We search for the thickness of a film with (110) faces that brings the ionisation energy of BN (zinc blende) to 6.61 eV, with a tolerance of 0.01 eV. Each run uses vdW-DF-cx in VASP. Structure relaxation was done separately, with PBEsol, before these runs. Only the settings 5.1, 7.6, 10.2 and 12.7 Å are available for runs.

We start at 10.2 Å and obtain 6.76 eV. The result exceeds the target. A second run at 5.1 Å is needed to see the trend, and it yields 6.61 eV. The run at 5.1 Å gives 6.61 eV and meets the target. In total the search needed two runs.